### Biaxial strain in the (11-20) plane required for a target in-plane stress in NbMo2CN2 (P-6m2)

The question considered is which biaxial strain in the (11-20) plane brings the in-plane stress of NbMo2CN2 (P-6m2) to -5.5 GPa, with a tolerance of 0.8 GPa. It is answered by PET-OMat-S calculations in UPET. Results exist for the settings -1, -0.5, +0.5 and +1 % only. Intermediate settings were not computed.

The search begins at -0.5 %, where the result is -3.7 GPa. As more stretching needs more tensile stress, and the value obtained so far was too high, the search continued with -1 %. The result was -7.5 GPa. No setting meets the tolerance. The target of -5.5 GPa lies between the results for the neighbouring settings -1 % and -0.5 %, but neither is close enough. The closer of the two is -0.5 %, with -3.7 GPa. A straight line between the two results reaches the target at about -0.74 %.